### On the choice of pressure that gives AlGaIn2O6 (P-6m2) a desired minimum direct gap

For AlGaIn2O6 (P-6m2), the aim is to find the pressure at which the minimum direct gap comes to 4.300 eV within 0.020 eV. Calculations with G0W0@PBEsol, carried out in VASP, settle the matter. The crystal structures used here had been relaxed beforehand with LDA. It should be kept in mind that the available settings are restricted to 0, 2, 4 and 8 GPa, and no calculation can be performed between or beyond them.

We begin at 2 GPa, where the calculation gives 4.209 eV. As the result is too low and one run is not enough to tell the direction, we try 0 GPa next, which gives 4.105 eV. A straight line through the last two runs reaches the target at about 3.8 GPa. The nearest available setting is 4 GPa, which gives 4.309 eV. The result falls within the tolerance of the target, and the search is complete after three runs.